The task is to find the biaxial strain in the (001) plane at which the in-plane stress of GePb5O8 (P-1) reaches -1.26 GPa, within 0.30 GPa. Each run is a rev-vdW-DF2 calculation in VASP 6.6.1. Runs are available only at the following settings: -2, -1, +1 and +2 %.

The first run, at +1 %, gives 1.23 GPa. The current value is too high. Since more stretching needs more tensile stress, the next run uses -2 %, which gives -2.80 GPa. Drawing a straight line through the last two results puts the target near -0.9 %. The next run uses -1 % and gives -1.35 GPa. The target is met at -1 %, with -1.35 GPa. This took three runs.